## Search over strain along [010] under uniaxial stress for a target volume per atom in Ba2HfTiO6 (Pmm2)

The task for Ba2HfTiO6 (Pmm2) is to find the strain along [010] under uniaxial stress that brings its volume per atom to 13.683 Å³, within 0.008 Å³, using PBEsol calculations in VASP. Of all possible settings, only 0, +0.75, +1.5 and +2.25 % can be used in a run.

The search starts at +2.25 %, which gives 13.790 Å³. With the value too high and the fact that stretching a crystal usually gives it more volume, +1.5 % is the next setting to run. It yields 13.738 Å³.

The target should fall at about +0.71 %, going by a straight line through the last two runs. +0.75 % is the nearest available choice and gives 13.686 Å³. This meets the tolerance. Search finished.